### Crystals of three elements: screening for a target longitudinal speed of sound

Of 12 crystals of three elements, the one whose longitudinal speed of sound equals 4.0 km/s to within 0.1 km/s is to be identified. Calculations are done singly, with PBE+D3 using SIESTA 5.4.2.

The mean atomic mass is already known for every candidate and is listed below.

```
candidate                  mean atomic mass (u)
Ga2CdTe4 (I-4)                              109
RbMgF3 (cubic perovskite)                    33
MgHgS2 (P-4m2)                               72
AlIn2N3 (I-4m2)                              50
Zn2TeSe (P3m1)                               84
LiBiO3 (R-3c)                                53
Ga2CdSe4 (I-4)                               81
SiCO4 (C222_1)                               17
Rb4ClF3 (Pm-3m)                              54
Na6CdI8 (Fm-3m)                              84
Mg4TeSe3 (P-43m)                             58
Cd2HgTe3 (P3m1)                             135
```

For crystals of three elements, previous results indicate that the longitudinal speed of sound is mostly lower when the mean atomic mass is higher. This is used to order the candidates.

For Ga2CdSe4, the first candidate, the calculation gave 3.5 km/s. The result falls short of the target. The next candidate is therefore Mg4TeSe3, whose mean atomic mass is lower at 58 u. Its result was 4.4 km/s. Drawing a straight line through the previous two results pointed to a mean atomic mass of about 68 u. Among those left, MgHgS2 (72 u) was closest. Its result was 4.0 km/s. This identifies the crystal in question, and no further candidates were examined.